At which biaxial strain in the (0001) plane does TiSe2 (CdI2 type) have a maximum zone-centre phonon frequency without LO shift of 307.20 cm⁻¹? A deviation of up to 1.00 cm⁻¹ is accepted. The search uses LDA calculations run in CP2K. No runs can be made at settings other than 0, +1, +2 and +3 %.

At 0 %, the first run gives 314.82 cm⁻¹. Run 1 used the outermost setting. The value was above the target. Settings past this end do not exist. The search therefore continues inward with +1 %. This run gives 307.86 cm⁻¹. This matches the target of 307.20 cm⁻¹ closely enough. The search ends.